Which pressure gives MnTe (NiAs type) the wanted density

The target is a density of 7.230 g/cm³ for MnTe (NiAs type), with a tolerance of 0.020 g/cm³. The setting varied is pressure. Each run is a PBEsol calculation in VASP 6.6.1. The settings that can be computed are 0, 0.5, 1 and 2 GPa.

The search starts at 2 GPa. The result there is 7.410 g/cm³. A value that is too high calls for a change of setting. It is known that pressure raises the density. This points to 0.5 GPa. With 0.5 GPa, the value is 7.140 g/cm³. The last two points, joined by a straight line, meet the target at about 1.00 GPa. The closest setting on offer is 1 GPa. There the value is 7.229 g/cm³. That is within the allowed distance from 7.230 g/cm³. The search is complete.